The aim is to find which of 13 crystals of two elements has a quasiparticle mass enhancement of 1.87, within 0.03. The quasiparticle mass enhancement is calculated for one candidate at a time with PBEsol+DMFT in w2dynamics. The calculations use geometries relaxed earlier with r2SCAN. DMFT describes the paramagnet at 600 K.

The table lists the maximum lasting d-shell moment of each candidate, taken from earlier calculations.

```
candidate  structure  max. lasting moment of a d shell (μB)
Nb3Sn          Pm-3n                                    0.2
Co5W            Amm2                                    0.6
Al8Co         I4/mmm                                    0.2
IrRu            R-3m                                    0.1
Nb4Al3        P6/mmm                                    0.2
CoW           P4/mmm                                    0.2
MoB2          P6/mmm                                    0.1
NbAu2         P6/mmm                                    0.1
Al3Rh       P6_3/mmc                                    0.0
Mn2P          I4/mcm                                    0.7
AuPd2       fluorite                                    0.1
PdPt            R-3m                                    0.1
Ni2B          I4/mcm                                    0.1
```

Earlier results for crystals of two elements show that those with a larger maximum lasting d-shell moment mostly have a larger quasiparticle mass enhancement. This guides the choice of the next candidate.

Al3Rh is calculated first and gives 1.02. To bring the value up, Co5W is calculated next, with a larger maximum lasting d-shell moment of 0.6 μB. It yields 1.87. This crystal meets the target, which ends the search.